**The density of SiGe (wurtzite) as a function of biaxial strain in the (0001) plane: locating a target value**

We want to find the biaxial strain in the (0001) plane at which SiGe (wurtzite) has a density of 3.931 g/cm³, to within 0.010 g/cm³. The calculations are done with Tersoff in LAMMPS 22 Jul 2025. In this protocol, the allowed settings are fixed to 0, +1.2, +2.4 and +3.6 %. Intermediate settings cannot be run.

At +2.4 %, the first calculation gives 3.787 g/cm³. Known from physics: stretching a crystal usually lowers its density. With the current value too low, the search moves to +1.2 % and obtains 3.858 g/cm³. Drawing a straight line through the last two results, we expect the target near 0.0 %. The closest setting we can use is 0 %. It gives 3.931 g/cm³. The target is reached within the tolerance after three runs, and the search is complete.